Searching crystals of two elements for a target transverse speed of sound

Which of 12 crystals of two elements reaches a transverse speed of sound of 1.91 km/s, within 0.06 km/s? We answer by computing candidates in turn with PET-OMAD-S in UPET 0.3.1.

The table gives the mean nearest-neighbour distance of the candidates, taken from earlier calculations.

\begin{tabular}{lrr}
\hline
candidate & structure & mean nearest-neighbour distance (Å) \\
\hline
In4Se3 & R-3m & 2.87 \\
TaCu & R-3m & 2.76 \\
Ag3As & P6\_3/mmc & 2.63 \\
MgS & zinc blende & 2.45 \\
MoSi2 & P6\_222 & 2.55 \\
SrCa2 & C2/c & 3.92 \\
AlPt & P2\_13 & 2.59 \\
TaN & rock salt & 2.19 \\
Li9Ge4 & P6\_3/mmc & 2.57 \\
ScRu & CsCl type & 2.74 \\
WMo & Cmmm & 2.71 \\
TaP & I4\_1md & 2.51 \\
\hline
\end{tabular}

Previous results on crystals of two elements indicate that the transverse speed of sound is mostly lower where the mean nearest-neighbour distance is larger. The search relies on this trend.

We start with MoSi2, which gives 4.57 km/s. The value lies above the target, so we move to a larger mean nearest-neighbour distance. SrCa2 has 3.92 Å and gives 1.90 km/s. The search is complete after two runs, as this crystal meets the target within the tolerance.